The question was at which thickness of a film with (11-20) faces the electron affinity of ZnS (R3m) would reach 2.645 eV, within 0.030 eV, and we answered it with PBEsol+D3(BJ) calculations in SIESTA 5.4.2. The geometries came from an earlier relaxation with PBE. Only the settings 3.8, 5.8, 7.7 and 9.6 Å are admissible for the calculations.

We started at 7.7 Å and got 3.233 eV. The value was above the target, but a single point did not show the direction, so we tried 9.6 Å next and got 3.318 eV. That step went the wrong way, so we crossed to the other side and ran at 5.8 Å. It gave 3.081 eV. That step went the right way but not far enough, so we went further, to 3.8 Å. It gave 2.645 eV. That fell inside the tolerance, and we were done after four runs.